This search goes through 11 crystals of two elements, calculating one transverse speed of sound at a time with MACE-MPA-0+D3(BJ) in MACE 0.3.16, until one comes within 0.090 km/s of 2.406 km/s. We start from the volume per atom of each candidate, which earlier calculations have already provided:

| candidate | structure | volume per atom (Å³) |
|---|---|---|
| MgS | rock salt | 17.0 |
| TiO2 | rutile | 10.5 |
| BSb | zinc blende | 18.3 |
| RuAs2 | Pnnm | 16.6 |
| HfO2 | Pca2_1 | 11.1 |
| BaO | rock salt | 21.3 |
| GaP | zinc blende | 20.2 |
| SrS | rock salt | 26.8 |
| CaS | rock salt | 22.5 |
| BaS | rock salt | 32.8 |
| OsAs2 | Pnnm | 16.8 |

The choice of candidate is guided by earlier results for crystals of two elements, in which a larger volume per atom mostly came with a lower transverse speed of sound. The first candidate is CaS, with a transverse speed of sound of 3.929 km/s. Too high. The next choice is BaS, with a larger volume per atom of 32.8 Å³, and it yields 2.490 km/s. That is close enough to 2.406 km/s, and the search among the crystals is complete.